**The refractive index of crystals that contain calcium: locating a match**

We look for a crystal with a refractive index of 1.70 within 0.03 among 11 crystals that contain calcium. Each candidate gets its own PBEsol calculation in Quantum ESPRESSO 7.5.

For each candidate, the table gives the minimum direct gap known from earlier calculations.

| candidate | structure | minimum direct gap (eV) |
|---|---|---|
| CaLi4Se2I2 | P4/mmm | 2.32 |
| CaBr2 | rutile | 4.35 |
| CaSO4 | Cmcm | 6.60 |
| Ba2CaWO6 | I4/m | 2.94 |
| Ca2OsH6 | Fm-3m | 2.66 |
| CaGeN2 | R-3m | 1.71 |
| Ca3P2 | P-3m1 | 1.65 |
| Ca3SeS2 | P-3m1 | 2.72 |
| CaCl2 | rutile | 5.25 |
| CaSiN2 | I-42d | 4.18 |
| Ca3PF3 | Pm-3m | 2.18 |

To choose candidates, we use a trend from earlier results: among crystals that contain calcium, a larger minimum direct gap mostly comes with a lower refractive index. A first calculation for CaSO4 yields 1.66. That is too low, so we take a crystal with a smaller minimum direct gap: CaCl2, with 5.25 eV. It gives 1.69. That matches the target 1.70 within the tolerance, and the search stops at this crystal after two runs.